Finding the biaxial strain in the (0001) plane at which ZnS (wurtzite) reaches a target mean nearest-neighbour distance

We want a mean nearest-neighbour distance of 2.3431 Å for ZnS (wurtzite), within 0.0010 Å. The setting to change is the biaxial strain in the (0001) plane. All runs are r2SCAN calculations in VASP. We can only run the calculation at -1, 0, +1 and +2 %. No other settings are available.

We begin with 0 % and obtain 2.3332 Å. With the value too low, and knowing that stretching a crystal usually moves its atoms apart, we choose +2 %. This run gives 2.3432 Å.

The result lies within the tolerance of the target value. We stop. To hit 2.3431 Å exactly, the setting would be about +1.98 %, interpolated between the runs.